### Finding a density match among crystals of two elements

Target: density of 1.75 g/cm³, tolerance 0.40 g/cm³, among 12 crystals of two elements. Density is computed per candidate, using PBE in the unnamed code. Mean atomic mass is already known for all candidates:

| candidate | structure | mean atomic mass (u) |
|---|---|---|
| Bi3F | P6/mmm | 161 |
| Si2N | P4/mmm | 23 |
| Be3I | I4/mmm | 38 |
| Rb2Ag | antifluorite | 93 |
| Al3Ag4 | P6/mmm | 73 |
| Ag2Au | cubic Laves | 138 |
| TlMo3 | Cu3Au type | 123 |
| Ag4Sn | Pm-3m | 110 |
| TiAl3 | P6_3/mmc | 32 |
| CaB | R-3m | 25 |
| InSb | I4mm | 118 |
| AlN | P4/mmm | 20 |

Earlier results for crystals of two elements show that a higher mean atomic mass mostly comes with a higher density. This guides the choice of candidate.

Al3Ag4 is run first and gives 6.64 g/cm³. This is too high, so a crystal with a lower mean atomic mass comes next: Si2N, whose mean atomic mass is 23 u. It gives 3.12 g/cm³. Result too high. Next candidate AlN, mean atomic mass 20 u, lower than before. Result 1.88 g/cm³. That matches the target of 1.75 g/cm³, so this crystal is the answer. Search closed after three runs.